Using MACE-MPA-0 in MACE 0.3.16, we determined the pressure required for the lattice parameter c of Ca2TaBiO6 (I4/m) to equal 8.459 Å within 0.006 Å. Runs are available at 0, 2.5, 5 and 10 GPa and at no other settings.

An initial calculation at 0 GPa returned 8.490 Å. The value obtained so far was too high. Since pressure usually shortens the lattice parameters, the next run used 2.5 GPa, which gave 8.458 Å. With this value inside the tolerance, the search was concluded. Interpolating the results, a value of exactly 8.459 Å would be expected at approximately 2.42 GPa.